The task is to find which of 11 crystals of space group R3m that contain arsenic has a longitudinal speed of sound of 4.593 km/s, within 0.080 km/s. The longitudinal speed of sound is calculated for one candidate at a time with PBE in VASP. The table below gives the known mean atomic mass of every candidate.

```
candidate,mean atomic mass (u)
Sb7As,115.91
AlInAs2,72.91
In4SbAsP2,89.74
Al2In3As4P,72.91
In5Sb2As2P,99.84
Al4SbAs2P,51.31
Ga5As4P,67.93
In2AsP,83.88
Ga7As2P5,56.63
AlIn3Sb3As,101.46
AlBSbAs,58.62
```

Earlier results for crystals of space group R3m that contain arsenic show that those with a higher mean atomic mass mostly have a lower longitudinal speed of sound. This guides the choice of candidates.

Starting with In5Sb2As2P, the calculated longitudinal speed of sound is 3.542 km/s.

This is below the target, so a crystal with a lower mean atomic mass is taken next: AlInAs2, with a mean atomic mass of 72.91 u. It gives 4.641 km/s.

This lies within the tolerance, which identifies this crystal as the one sought.